We searched 13 crystals that contain chlorine for a minimum direct gap of 4.1 eV within 0.2 eV, calculating one candidate at a time with LAK in VASP. The geometries come from an earlier r2SCAN relaxation. Listed below is the mean atomic mass of each candidate, already known:

| candidate | mean atomic mass (u) |
|---|---|
| CsRbTl2Cl6 (F-43m) | 84 |
| Ba2TlPCl2 (P-6m2) | 97 |
| CsRbSnI5Cl (Imm2) | 112 |
| Cs2GeCl6 (Fm-3m) | 61 |
| Cs2TeCl6 (Fm-3m) | 67 |
| K3InCl6 (Fm-3m) | 44 |
| CsYBr2Cl2 (R3m) | 75 |
| In6Br5Cl (C2/m) | 94 |
| BaCl2 (Pnma) | 69 |
| Sr2Cl2O (Cmmm) | 52 |
| Tl6Br5Cl (C2/m) | 138 |
| KLiSn4Cl10 (I422) | 55 |
| Cd2AgCCl (P4/mmm) | 76 |

The choice is guided by earlier results for crystals that contain chlorine: where the mean atomic mass is higher, the minimum direct gap is mostly smaller.

Starting with CsRbSnI5Cl, the minimum direct gap comes out as 0.8 eV. Below the target, hence KLiSn4Cl10 next, whose mean atomic mass of 55 u is lower. Result: 3.5 eV. Too low. Next is K3InCl6, with the lower mean atomic mass of 44 u, giving 4.6 eV. A straight line through the last two results puts the target at a mean atomic mass of about 49 u. Closest among those left is Sr2Cl2O (52 u), which gives 4.1 eV. That matches 4.1 eV within tolerance, and this crystal is the one looked for, found after four runs.